Finding the biaxial strain in the (0001) plane that gives ZnSiN2 (R3m) a chosen maximum zone-centre phonon frequency without LO shift

For ZnSiN2 (R3m), we look for the biaxial strain in the (0001) plane that gives a maximum zone-centre phonon frequency without LO shift of 1032 cm⁻¹ (within 1 cm⁻¹). Calculations with PET-MAD-S 1.6+D3(BJ) in UPET will tell us. The available settings are -0.8, 0, +0.8 and +1.6 %. No values in between can be computed here.

Our starting point is 0 %. There the value is 1024 cm⁻¹.
The result lies below the target. One run gives no direction, so we test +1.6 %. That gives 1012 cm⁻¹.
A linear estimate from the last two runs puts the target near −1.07 %. We take the closest setting we have, −0.8 %. The result is 1032 cm⁻¹.
That is within the tolerance, so the search ends.

All runs are collected in the following table. They appear in the order in which they were done.

```
strain (%)  max. phonon at Γ, no LO shift (cm⁻¹)
0                                           1024
1.6                                         1012
−0.8                                        1032
```